For PrCo2Si2 (I4/mmm), the biaxial strain in the (001) plane is sought at which the in-plane stress equals 0.9 GPa to within 0.2 GPa. The runs are done with CHGNet 0.3.0 in the chgnet package. The available settings are limited to -1.6, -0.8, +0.8 and +1.6 %.

The run at -1.6 % comes first and gives -2.2 GPa. So far the value was too low. The next setting, -0.8 %, lies on the side indicated by the fact that more stretching needs more tensile stress. Its result was -1.1 GPa. By a straight line through the two latest values, the target lies at about +0.65 %. At +0.8 %, the nearest setting, the result is 1.0 GPa. This is within the tolerance. The search ends after three runs.